# Finding the isotropic strain that gives NaCl (rock salt) a chosen volume per atom

This protocol describes a search for the isotropic strain at which the volume per atom of NaCl (rock salt) equals 21.66 Å³ within 0.10 Å³. All runs use PBEsol in the unnamed plane-wave code. No settings other than -2.5, -1.5, -0.5, 0 and +1 % can be used for a run.

Run 1 is made at 0 %. Result: 21.97 Å³. Known from physics: a stretched lattice has more volume per atom. With the current value too high, the search moves to −0.5 % and obtains 21.64 Å³. This lies within the tolerance around the target of 21.66 Å³, so the search ends after two runs.